Which of 9 crystals of four elements has a maximum zone-centre phonon frequency without LO shift of 672.68 cm⁻¹, within 10.00 cm⁻¹? We answer this one candidate at a time. Each calculation uses PBEsol in the unnamed code. Earlier calculations give the bulk modulus of each candidate. The table lists these values.

```json
[
  {"candidate": "MgCd5SeS5", "structure": "P31m", "bulk modulus (GPa)": 58.59},
  {"candidate": "AlIn2Sb2P", "structure": "P3m1", "bulk modulus (GPa)": 52.01},
  {"candidate": "Hf2NbC2N", "structure": "P3m1", "bulk modulus (GPa)": 276.11},
  {"candidate": "AlGa3PN3", "structure": "Cm", "bulk modulus (GPa)": 147.81},
  {"candidate": "HfPtRuSi2", "structure": "I-4m2", "bulk modulus (GPa)": 214.08},
  {"candidate": "CaAlAsO", "structure": "P6_3mc", "bulk modulus (GPa)": 71.72},
  {"candidate": "Zn2Cd4SeS5", "structure": "P3m1", "bulk modulus (GPa)": 62.89},
  {"candidate": "HfAlWC", "structure": "P-6m2", "bulk modulus (GPa)": 184.66},
  {"candidate": "TiTaMoP3", "structure": "P3m1", "bulk modulus (GPa)": 193.37}
]
```

Among crystals of four elements, a higher bulk modulus mostly goes with a higher maximum zone-centre phonon frequency without LO shift. Earlier results show this. We use it to pick the next candidate. First candidate: AlIn2Sb2P, with a maximum zone-centre phonon frequency without LO shift of 406.65 cm⁻¹. The value is too low. We choose HfAlWC, whose bulk modulus is higher, at 184.66 GPa. It returns 672.53 cm⁻¹. That is the crystal we wanted. The search took two runs.